Calculations with PBE+D3(BJ), performed in CP2K 2026.2, were used to establish at which pressure the mean nearest-neighbour distance of Sn9Pb (C2) came to 3.0197 Å within a tolerance of 0.0030 Å. Only the settings 0, 1, 2 and 4 GPa were accessible to the calculations.

A first calculation was carried out at 0 GPa and gave 3.0536 Å.

The current value was too high, and because pressure usually brings the atoms closer together, the search turned to the side this implied. At 1 GPa the result was 3.0362 Å.

A linear estimate from the last two runs placed the target near 1.9 GPa. The run was made at the closest available setting, 2 GPa, and gave 3.0198 Å.

This met the target of 3.0197 Å within the tolerance, and no further runs were made.